### On finding a specified volume per atom among crystals that contain yttrium

The question is which of 13 crystals that contain yttrium has a volume per atom of 14.9 Å³, within 0.5 Å³. The volume per atom is calculated for one candidate at a time with r2SCAN in VASP 6.6.1.

The table below gives the known mean atomic mass of every candidate.

```
candidate,structure,mean atomic mass (u)
Y3W,Cu3Au type,112.6
YN,zinc blende,51.5
Y2Ge3,P-6m2,79.1
YHg,CsCl type,144.7
KYTe3,cubic perovskite,102.2
Y3Ge,Cu3Au type,84.8
Y2CF2,P-3m1,45.6
Y2GeH2,P-3m1,50.5
YSn3,Cu3Au type,111.3
Y2Sn,P6_3/mmc,98.8
YTl,CsCl type,146.6
Y2Ti2O7,Fd-3m,35.0
Y2CoS4,spinel,52.1
```

For crystals that contain yttrium, previous calculations indicate that the volume per atom is mostly larger where the mean atomic mass is higher. The candidates are selected on this basis. Starting with Y2Sn, one obtains 27.6 Å³. Being above the target, the result points to a crystal with a lower mean atomic mass. For Y2Ti2O7, with 35.0 u, the calculation gives 11.7 Å³. By a linear estimate, the target corresponds to a mean atomic mass of about 47.8 u. The candidate nearest to this, Y2CF2 at 45.6 u, yields 14.7 Å³. Since this crystal matches the target of 14.9 Å³, the search concludes with it.